We look for the shear strain between [110] and [001] that gives ZnTe (zinc blende) a minimum direct gap of 1.014 eV, to within 0.008 eV. Each run is an LDA calculation in PySCF 2.15.1. All structures come from an earlier relaxation with HSE06. Each run must use one of the listed settings. These are 0, +1.2, +2.4 and +3.6 %.

The first run, at 0 %, gives 1.068 eV. The first run used the setting at one end of the range. Its result was too high. Only settings on one side remain, so +2.4 % comes next. It gives 0.993 eV.

By a straight line through the last two points, the target lies at about +1.7 %. The run at +1.2 %, the nearest setting, gives 1.031 eV. Between +1.2 % and +2.4 % lies the target, 1.014 eV. These two settings are neighbours. Yet neither result is within the tolerance. The nearer one is +1.2 %, giving 1.031 eV. Drawing a straight line between them, the target is reached at about +1.7 %.